This section determines the pressure at which Ag2AuBi2 (Cmce) attains a density of 11.79 g/cm³, within 0.02 g/cm³, using r2SCAN calculations carried out in VASP. Calculations are available at 0, 0.5, 1 and 2 GPa and at no other settings.

Starting at 0 GPa gives a value of 11.71 g/cm³. So far the result is too low. It is known that pressure raises the density, and this points the search toward 1 GPa. The value there is 11.88 g/cm³. According to a straight line through the two most recent results, the target lies at about 0.47 GPa. Since the nearest setting available is 0.5 GPa, the next run is made there and gives 11.79 g/cm³. Since this falls within the tolerance, the search is complete.